## A screen of crystals of space group Cmmm that contain sulfur by maximum zone-centre phonon frequency without LO shift

Which of 14 crystals of space group Cmmm that contain sulfur has a maximum zone-centre phonon frequency without LO shift of 368.65 cm⁻¹, within 10.00 cm⁻¹? The maximum zone-centre phonon frequency without LO shift is calculated for one candidate at a time. The calculations use MACE-MPA-0 in MACE. The volume per atom of every candidate is known from earlier calculations. Here they are.

| candidate | volume per atom (Å³) |
|---|---|
| HfNb3S8 | 21.02 |
| CdSn2Pb3S6 | 25.50 |
| GeSnS2O2 | 16.28 |
| InSbS4 | 24.17 |
| TiTaS4 | 19.98 |
| VSnS4 | 20.70 |
| ZrTiS2O2 | 16.03 |
| TaSO | 15.49 |
| GeTeS4 | 23.05 |
| MoSnS4 | 21.58 |
| SiGeS2O2 | 13.52 |
| NbSnS4 | 22.48 |
| TaNb3S8 | 20.42 |
| TaSnS4 | 22.79 |

For crystals of space group Cmmm that contain sulfur, earlier results link two properties. When the volume per atom is larger, the maximum zone-centre phonon frequency without LO shift is mostly lower. The search follows this trend.

MoSnS4 is calculated first. The result is 331.32 cm⁻¹.

The value is too low. The next crystal, VSnS4, has a smaller volume per atom: 20.70 Å³. It gives 337.72 cm⁻¹.

A straight line through the last two results puts the target at a volume per atom of about 16.45 Å³. Among the crystals left, GeSnS2O2 comes nearest, at 16.28 Å³. It gives 529.11 cm⁻¹.

A linear estimate from the last two results gives a volume per atom of about 19.99 Å³. TiTaS4 is nearest among those left. Its volume per atom is 19.98 Å³, and it gives 379.53 cm⁻¹.

Use a straight line through the two latest results. It suggests a volume per atom of about 20.25 Å³. The nearest candidate left is TaNb3S8, at 20.42 Å³. It gives 371.86 cm⁻¹.

This crystal meets the target of 368.65 cm⁻¹. The search is complete.